Crystals that contain phosphorus selected by minimum direct gap

Which of 12 crystals that contain phosphorus has a minimum direct gap of 2.4 eV, to within 0.1 eV? The minimum direct gap is obtained candidate by candidate from PBE0@PBE calculations in GPAW 26.7.0. A relaxation with PBEsol preceded these calculations and supplied the crystal structures. For each candidate, the mean atomic mass is available in advance:

```
candidate,structure,mean atomic mass (u)
AlGa3SbAs2P,Pm,67
AlIn2AsP2,Imm2,66
Ga3SbAsP,Cm,73
Al2AsP,R3m,40
AlP,wurtzite,29
Al3GaAs2P2,P-4m2,45
AuAsP2O7,C2,41
ZnSiP2,I-42d,39
NaPTeH2O3,Cm,29
Ca6SbPN2,P4/mmm,42
Li3PS4,I-42m,23
Ca2MgP2H4O10,P-1,17
```

Earlier results for crystals that contain phosphorus show that those with a higher mean atomic mass mostly have a smaller minimum direct gap. This trend guides the choice of candidates. Calculated first, AlGa3SbAs2P has a minimum direct gap of 1.9 eV. A result below the target calls for a crystal with a lower mean atomic mass. The next candidate, AlIn2AsP2 (66 u), gives 2.4 eV. This crystal is therefore the one sought, and the search ends.